We wish to know the biaxial strain in the (0001) plane at which the density of Sc2GaInO6 (R3) comes to 5.20 g/cm³, give or take 0.01 g/cm³. Calculations with PBE, carried out in Quantum ESPRESSO 7.5, will settle the question. The calculations can be carried out only at the following settings: 0, +0.5, +1 and +1.5 %.

Starting at 0 %, the result is 5.23 g/cm³. It is known that stretching a crystal usually lowers its density. With the present result too high, that points us towards +1 %, and the calculation there gives 5.17 g/cm³. A straight line through the last two runs reaches the target at about +0.50 %. The nearest available setting is +0.5 %, which gives 5.20 g/cm³. This is within the tolerance, so the search stops here.